**Dependence of the lattice parameter a of Ta2Nb3N5 (C2) on the share of N replaced by As**

The question is at which share of N replaced by As the lattice parameter a of Ta2Nb3N5 (C2) reaches 10.9290 Å, within 0.0200 Å. Calculations with r2SCAN in VASP provide the answer. Calculations are available only at 0, 6.67, 10 and 20 %, so the search is confined to these settings.

A first run at 10 % produces 10.7664 Å. Since the value falls short of the target and one run gives no indication of direction, the next calculation is placed at 6.67 %, yielding 10.7093 Å. A straight line through the last two results reaches the target at about 19.5 %. The nearest available setting is 20 %, which gives 10.9186 Å. This lies within the tolerance, and the search ended there.